### Adjusting the strain along [010] under uniaxial stress until ReMoTe4 (C2/m) has the required transverse strain

I looked for the strain along [010] under uniaxial stress at which the transverse strain of ReMoTe4 (C2/m) hits -1.18 % (tolerance 0.10 %), using rev-vdW-DF2 in VASP. Runs are only available at -2.4, -1.2, +1.2 and +2.4 %.

First run at -2.4 %, result 1.21 %. The value is too high, and since a crystal that is stretched in one direction usually shrinks across it, the next run uses -1.2 %. It gives 0.55 %. A straight line through the last two runs reaches the target at about +1.9 %. The nearest available setting is +2.4 %, which gives -1.19 %. Close enough to -1.18 %, so that ends the search after three runs.

Every run above is in the table below, in the order it was made.

```
strain (%)  transverse strain (%)
-2.4                         1.21
-1.2                         0.55
2.4                         -1.19
```